# Which biaxial strain in the (11-20) plane gives Zr3Hf3Al6C10 (P3m1) the required volume per atom

PET-OMAD-S calculations in UPET locate the biaxial strain in the (11-20) plane that gives Zr3Hf3Al6C10 (P3m1) a volume per atom of 12.137 Å³, within 0.040 Å³. The setup permits calculations at 0, +1.5, +3 and +4.5 % and at no other settings.

A first calculation at 0 % returns 11.879 Å³.

The current result is too low, and stretching a crystal usually gives it more volume. The search therefore tries +1.5 % next and obtains 12.139 Å³.

This lies within the tolerance around the target of 12.137 Å³, so the search stops after two runs.

Interpolating the results gives about +1.49 % for exactly 12.137 Å³.